**Choice of biaxial strain in the (001) plane to reach a specified minimum direct gap for GaP (zinc blende)**

Using CP2K 2026.2 with LDA, a series of runs is made to locate the biaxial strain in the (001) plane at which the minimum direct gap of GaP (zinc blende) matches 1.58 eV to within 0.02 eV. Runs may be carried out at -0.75, 0, +0.75 and +1.5 %, and at no other settings.

At +1.5 %, the starting point, the result is 1.51 eV.

Next is +0.75 %, which gives 1.63 eV. It was chosen because the first run, at an extreme of the range, gave a value below the target, so only one side of the range was left to search.

Linear interpolation between the results for +0.75 % and +1.5 % reaches the target of 1.58 eV at about +1.06 %, which is not an available setting. Neither neighbour lies within tolerance, and the nearer result is that of +0.75 %, at 1.63 eV.